### Selecting a crystal with a target minimum optical phonon frequency from crystals of three elements

The question addressed here is which of 13 crystals of three elements has a minimum optical phonon frequency of 56.88 cm⁻¹, within 5.00 cm⁻¹. The minimum optical phonon frequency is calculated with LDA in CP2K for one candidate at a time.

Earlier calculations have already provided the mean nearest-neighbour distance for every candidate, and these values are collected below.

| candidate | structure | mean nearest-neighbour distance (Å) |
|---|---|---|
| LaAlO3 | cubic perovskite | 2.027 |
| Cd3SiTe | Pmmm | 2.761 |
| Al4As3P | P-43m | 2.396 |
| VCo2Si2 | I4/mmm | 2.276 |
| Bi2SbS3 | P3m1 | 2.789 |
| CdSn3S4 | Pm-3m | 2.808 |
| In2SeS | P-3m1 | 2.566 |
| AlGa3Sb4 | P-4m2 | 2.626 |
| ZnNi3C | Pm-3m | 1.996 |
| GeBi2Se4 | R3m | 2.799 |
| Hg2TeS | P-4m2 | 2.617 |
| MgZnTe2 | R3m | 2.653 |
| MoSeS | P-6m2 | 2.449 |

Previous results for crystals of three elements suggest an opposing trend: where the mean nearest-neighbour distance is larger, the minimum optical phonon frequency is mostly lower, and the search draws on this.

Starting with Al4As3P, the calculation gives a minimum optical phonon frequency of 98.65 cm⁻¹. The result is too high, so a candidate with a larger mean nearest-neighbour distance is needed, and Hg2TeS, at 2.617 Å, gives 17.59 cm⁻¹. The last two results, joined by a straight line, point to a mean nearest-neighbour distance of about 2.510 Å. The search therefore continues with In2SeS, whose mean nearest-neighbour distance of 2.566 Å is the closest among those left, and obtains 19.43 cm⁻¹. The result lies below the target, so the next candidate should have a smaller mean nearest-neighbour distance. This is MoSeS, whose mean nearest-neighbour distance is 2.449 Å, and it yields 32.25 cm⁻¹. After four runs, the search ends without a match. Taken together with the rule that guided the selection, the results so far place the wanted crystal at a mean nearest-neighbour distance between 2.396 Å and 2.449 Å, yet none of the candidates still untried falls within that interval. The closest result obtained was that of MoSeS, at 32.25 cm⁻¹.